For Zn5SeS4 (I-4m2), we look for the biaxial strain in the (001) plane at which the density equals 4.139 g/cm³ within 0.007 g/cm³. Each run uses optB88-vdW in SIESTA 5.4.2. Our calculations admit no settings other than -2.4, -1.2, 0, +1.2 and +2.4 %.

We start the search at 0 %, which gives 4.205 g/cm³.
The value so far is too high. Since stretching a crystal usually lowers its density, the next run moves to +2.4 %, which gives 4.137 g/cm³.
This meets the target 4.139 g/cm³ within the tolerance and ends the search after two runs.